Screening cadmium-doped crystals that contain zinc for a target substitution energy

Search among 9 cadmium-doped crystals that contain zinc for a substitution energy of 0.8 eV (tolerance 0.1 eV). Each candidate run separately, MACE-MPA-0 in MACE. Known values of change in volume per atom from previous calculations, per candidate:

```
candidate,crystal structure,defect,change in volume (%)
ZnCu2GeTe4,I-42m,"Cd-doped, cell of 32 atoms",2.65
MgZnTe2,P-4m2,"Cd-doped, cell of 32 atoms",1.28
ZnSb2O4,P4_2/mbc,"Cd-doped, cell of 28 atoms",3.62
Zn2Al7,P-31m,"Cd-doped, cell of 27 atoms",1.79
ZnHgS2,P3m1,"Cd-doped, cell of 36 atoms",-0.13
InGaZnO4,R3m,"Cd-doped, cell of 28 atoms",3.33
MnZn,CsCl type,"Cd-doped, cell of 32 atoms",1.96
Hf2ZnCuSi4,P-4m2,"Cd-doped, cell of 32 atoms",1.49
Cu2ZnSnS4,Pmn2_1,"Cd-doped, cell of 32 atoms",1.64
```

Previous results for cadmium-doped crystals that contain zinc: larger change in volume per atom, mostly higher substitution energy. Used to order the candidates. Start with Cd-doped ZnCu2GeTe4: −0.3 eV. To bring the result up, Cd-doped ZnSb2O4 is calculated next, with a larger change in volume per atom of 3.62 %. It gives 0.8 eV. This crystal fits. No further candidates checked.